Calculations with LDA in GPAW 26.7.0 determine the thickness of a film with (110) faces at which VN (zinc blende) has a density of states near the Fermi level of 0.875 states/eV per atom, to within 0.006 states/eV per atom. Runs are available only at 4.6, 7.7, 10.8 and 13.8 Å.

Run 1 at 4.6 Å yields 0.931 states/eV per atom. Run one sat at the edge of the available settings and came out too high. With one side left to search, 10.8 Å is next. Result: 0.815 states/eV per atom. Between 4.6 Å and 10.8 Å lies the target. At 7.7 Å the value is 0.879 states/eV per atom. The result lies within tolerance. Total: three runs.